### Which pressure gives Mg2AsBr (R3m) the wanted minimum direct gap

For Mg2AsBr (R3m), we vary the pressure and calculate the minimum direct gap with PBE in GPAW until it meets 0.22 eV, within 0.01 eV. The available runs cover 0, 2, 4, 6 and 8 GPa and no other settings.

We start at 0 GPa and obtain 0.17 eV. Because the first run already sits at an extreme setting and its value is too low, the search can only move in one direction. The next run takes 4 GPa and yields 0.26 eV. The last two runs, joined by a straight line, point to roughly 2.2 GPa. At 2 GPa, the nearest available setting, the result is 0.19 eV. The target of 0.22 eV lies between the results for 2 GPa and 4 GPa, which are neighbouring settings, but neither result falls within the tolerance. The closest is 2 GPa, with 0.19 eV. A straight line between the two results reaches the target at about 2.9 GPa.